Crystals that contain indium with a desired shear modulus

SevenNet-0 calculations in SevenNet, one candidate at a time, are used to find which of 12 crystals that contain indium reaches a shear modulus of 85.40 GPa within 2.00 GPa. Each candidate's mean nearest-neighbour distance, taken from earlier calculations, is listed in the table.

```
candidate          structure  mean nearest-neighbour distance (Å)
Sc2AlGa3In2O12            R3                                 1.97
Al2In2BP5                 Cm                                 2.27
Na5In3O4              I4/mmm                                 2.30
InN                 wurtzite                                 2.18
Sc2GaInS6                 R3                                 2.52
In2Ag2Se3S                C2                                 2.58
CaIn2AsP              P6_3mc                                 2.75
In2Cd           antifluorite                                 3.03
Al3GaIn2N6                P1                                 1.95
ZnIn4CdO8              F-43m                                 2.16
Al2In3As2P3               Cm                                 2.48
In2AsP                   R3m                                 2.60
```

Earlier results show that crystals that contain indium with a larger mean nearest-neighbour distance mostly have a lower shear modulus. The selection follows this trend.

InN is tried first, with a shear modulus of 47.87 GPa. To raise the result, the next candidate has a smaller mean nearest-neighbour distance: Al3GaIn2N6 at 1.95 Å, yielding 86.78 GPa. This is the crystal sought, found after two runs.